# Searching films with (0001) faces for a given work function

Here the aim is to find, among 15 films with (0001) faces, one with a work function of 4.7 eV, within 0.1 eV. The calculations use PBE in Quantum ESPRESSO and cover one candidate at a time. Earlier calculations give the mean nearest-neighbour distance for every candidate. They are listed below.

```
candidate       crystal structure                     film  mean nearest-neighbour distance (Å)
Li(0001)                      hcp                    7.6 Å                               2.9837
Tc(0001)                      hcp                   17.6 Å                               2.6217
Sn2Pb3(0001)                    –  15 Å, Sn at the surface                               3.3885
LiMg2(0001)              P6_3/mmc                   15.1 Å                               3.0931
La(0001)                 P6_3/mmc                   21.2 Å                               3.6544
Zr2Ti9Sn(0001)                  –   7 Å, Zr at the surface                               2.8656
CuRh(0001)                      –   8 Å, Rh at the surface                               2.5234
Ru(0001)                      hcp                    8.5 Å                               2.5936
GaInP2(0001)                    –  13 Å, In at the surface                               2.3467
Pb(0001)                      hcp                    5.8 Å                               3.3502
CuPd(0001)                      –   8 Å, Pd at the surface                               2.5234
Sn3N4(0001)                P6_3/m                    5.2 Å                               2.0293
NbAlC2(0001)                    –   9 Å, Al at the surface                               2.1259
LiAg2(0001)                 P-3m1                   13.7 Å                               2.7510
NbC(0001)                       –   9 Å, Nb at the surface                               2.1016
```

Earlier work on films with (0001) faces gives a rule. A larger mean nearest-neighbour distance mostly means a smaller work function. The search follows this rule.

First, Sn3N4(0001) is calculated. The result is 5.7 eV. This lies above the target. A crystal with a larger mean nearest-neighbour distance is tried next: Tc(0001), at 2.6217 Å. The result is 4.7 eV. This is the crystal that was looked for. The search ends here.